Among 11 films with (10-10) faces, find one with an ionisation energy of 3.14 eV (tolerance 0.09 eV). Calculations: PBE in GPAW, one candidate per run. The structures were relaxed with PBEsol beforehand.

Earlier calculations give the band gap of each candidate:

| candidate | crystal structure | film | band gap (eV) |
|---|---|---|---|
| SiC(10-10) | P6_3mc | 8.0 Å, H-capped | 2.7 |
| ScAl5SeC3S2(10-10) | – | 10 Å, Sc at the surface | 1.5 |
| Al3In3SbAs3P2(10-10) | P31m | 6.2 Å | 0.9 |
| AlGa2N3(10-10) | – | 8 Å, Al at the surface | 1.9 |
| K2HfSb2S6(10-10) | P-3 | 5.9 Å | 0.9 |
| GaInS3(10-10) | R32 | 7.4 Å | 1.5 |
| ZrSiC2(10-10) | P6_3mc | 14.2 Å | 0.2 |
| GaAs(10-10) | – | 10 Å, As at the surface | 1.1 |
| Al5InSeC3S2(10-10) | – | 10 Å, In at the surface | 0.9 |
| AlN(10-10) | wurtzite | 16.2 Å | 2.8 |
| Zn2TeSe(10-10) | – | 7 Å, Se at the surface | 2.0 |

Among films with (10-10) faces, those with a larger band gap have mostly had a higher ionisation energy in earlier results. That guides which candidate to try.

1. Starting with Zn2TeSe(10-10): 5.72 eV.
2. Too high. A smaller band gap should help, so Al3In3SbAs3P2(10-10) (0.9 eV) comes next and yields 5.17 eV.
3. Above the target. A smaller band gap is tried with ZrSiC2(10-10) (0.2 eV), which gives 3.20 eV.

This hits the target: ZrSiC2(10-10) at 3.20 eV, after three runs in total.